A search of iridium-doped crystals for a given maximum gap near the Fermi level

Calculations with r2SCAN+D3(BJ) in the unnamed plane-wave code are used to search 8 iridium-doped crystals for one with a maximum gap near the Fermi level of 1.513 eV, within 0.040 eV. Only one candidate is calculated at a time.

The following values of the distance to the site's neighbours are available from earlier calculations.

\begin{tabular}{lrrr}
\hline
candidate & crystal structure & defect & mean distance to neighbours (Å) \\
\hline
SiO2 & rutile & Ir-doped, cell of 48 atoms & 1.94 \\
ZnS & P6\_3mc & Ir-doped, cell of 48 atoms & 2.35 \\
WSe2 & P6\_3/mmc & Ir-doped, cell of 24 atoms & 2.57 \\
LiNbO3 & R3c & Ir-doped, cell of 40 atoms & 1.96 \\
SnSe2 & CdI2 type & Ir-doped, cell of 27 atoms & 2.50 \\
MoSe2 & P6\_3/mmc & Ir-doped, cell of 24 atoms & 2.53 \\
Ta2O5 & Cmmm & Ir-doped, cell of 28 atoms & 1.95 \\
SnS2 & Fd-3m & Ir-doped, cell of 24 atoms & 2.37 \\
\hline
\end{tabular}

For iridium-doped crystals, earlier results indicate that the maximum gap near the Fermi level is mostly smaller where the distance to the site's neighbours is larger. This trend is used in choosing the next candidate.

1. The search is begun with Ir-doped ZnS, for which 0.641 eV is obtained.
2. Since the result falls short of the target, the next candidate should have a smaller distance to the site's neighbours. Ir-doped LiNbO3 is chosen (1.96 Å), and 1.489 eV is obtained.

Since the target of 1.513 eV is met within the tolerance, this crystal is taken as the answer.